### Finding a suitable Debye temperature among crystals of space group P6/mmm

Here the question is which of 12 crystals of space group P6/mmm reaches a Debye temperature of 410.76 K, within 30.00 K. The candidates are calculated with r2SCAN in the unnamed plane-wave code, one at a time.

Earlier calculations already give the volume per atom of each candidate, as listed in the table below.

| candidate | volume per atom (Å³) |
|---|---|
| CaPd5 | 17.90 |
| HfAl2 | 17.45 |
| Ti | 17.01 |
| ZrNbB4 | 9.72 |
| HfBe5 | 10.12 |
| Hf | 22.05 |
| MoB2 | 8.74 |
| CoSn | 16.61 |
| TiNbB4 | 8.86 |
| LaRu3B2 | 13.57 |
| HfB2 | 9.88 |
| LaAg2 | 24.71 |

In earlier results for crystals of space group P6/mmm, the volume per atom and the Debye temperature have mostly moved in opposite directions, so that a larger volume per atom usually means a lower Debye temperature. We follow this pattern when choosing the next candidate.

For the first candidate, LaAg2, the Debye temperature is 165.31 K. Below the target: a smaller volume per atom is needed, and Hf, at 22.05 Å³, gives 267.95 K. A straight line through the last two results puts the target at a volume per atom of about 18.35 Å³. Of the remaining candidates, CaPd5 comes nearest, with 17.90 Å³, and gives 313.69 K. Joining the last two results with a straight line points to a volume per atom near 9.09 Å³. The closest remaining candidate is TiNbB4, at 8.86 Å³, which yields 1041.83 K. A linear estimate from the two most recent results suggests a volume per atom of roughly 16.69 Å³. The closest candidate left is CoSn, at 16.61 Å³, which yields 392.90 K. That is close enough to 410.76 K, and the search ends with this crystal.